## InSe (P6_3/mmc): maximum zone-centre phonon frequency without LO shift controlled by biaxial strain in the (0001) plane

At which biaxial strain in the (0001) plane does InSe (P6_3/mmc) attain a maximum zone-centre phonon frequency without LO shift of 232.3 cm⁻¹, to within 0.8 cm⁻¹? This was determined from r2SCAN+D3(BJ) calculations performed with GPAW. Calculations are available only at the following settings: -2, -1, 0, +1 and +2 %.

The first run, at −2 %, gives 236.5 cm⁻¹.

Since the initial calculation was performed at the extreme setting and already exceeded the target, the search could continue in one direction only. The setting 0 % was examined next and yielded 228.8 cm⁻¹.

Drawing a straight line through the two most recent runs gives an estimate of about −0.9 %. The nearest setting available is −1 %, which yields 232.8 cm⁻¹.

The search concludes at −1 %, whose value of 232.8 cm⁻¹ meets the target.